Finding the strain along [11-20] under uniaxial stress at which Mn2CoAgSb2 (R3m) reaches a target mean nearest-neighbour distance

Which strain along [11-20] under uniaxial stress gives Mn2CoAgSb2 (R3m) a mean nearest-neighbour distance of 2.5475 Å? We accept results within 0.0007 Å. The calculations use MACE 0.3.16 with MACE-MPA-0. Only a fixed set of settings can be used. These are -3, -2, -1 and 0 %.

At 0 %, the first run gives 2.5520 Å. So far the result is too high. Because stretching a crystal usually moves its atoms apart, the next setting is −2 %. It gives 2.5425 Å.

The linear estimate from the last two runs is about −0.9 %. The closest setting we can use is −1 %. There the result is 2.5471 Å. It is within the tolerance. So three runs were enough to reach the target.